Which pressure brings the density of CuSe (P6_3/mmc) to 6.48 g/cm³, within 0.03 g/cm³? PET-OMAD-S calculations in UPET give the answer. The only available settings are 0, 2.5, 5 and 10 GPa.

Starting at 0 GPa gives 6.11 g/cm³. The current result is too low. This points to 2.5 GPa, because pressure raises the density, and the run at 2.5 GPa gives 6.30 g/cm³. From the last two runs, a straight line points to about 4.9 GPa. Running at the nearest setting, 5 GPa, gives 6.47 g/cm³. The target, 6.48 g/cm³, is reached within tolerance, so the search ends here after three runs.